The aim is to find the pressure at which the lattice parameter c of Ba3Ti2SnO9 (Cmmm) reaches 4.0414 Å, within 0.0040 Å. This is determined with CHGNet 0.3.0+D3(BJ) calculations in the chgnet package. Runs are available at 0, 2.5, 5 and 10 GPa and at no intermediate or further settings.

A first run at 0 GPa results in 4.0816 Å. So far the result is too high. From physics, pressure usually shortens the lattice parameters. Accordingly, 2.5 GPa was run next, and it gave 4.0608 Å.

Drawing a straight line through the last two points puts the target near 4.8 GPa. The run at 5 GPa, the nearest available setting, gives 4.0400 Å. This is sufficiently close to the target of 4.0414 Å, so the search ends after three runs.